Calculations with PBE in SIESTA 5.4.2 are used to establish the biaxial strain in the (111) plane that gives MgAu (CsCl type) a strain normal to the plane of −1.5 %, to within 0.2 %. Calculations are available only at the settings -3, -1.5, +1.5 and +3 %.

The search is begun at +1.5 %, where −0.8 % is found. Because a crystal that is stretched in a plane usually gets thinner across it, a value that is too high indicates on which side the search should continue. Accordingly, +3 % is tried next, and −1.5 % is obtained. The tolerance is met, and no further runs are needed. In all, two runs were made.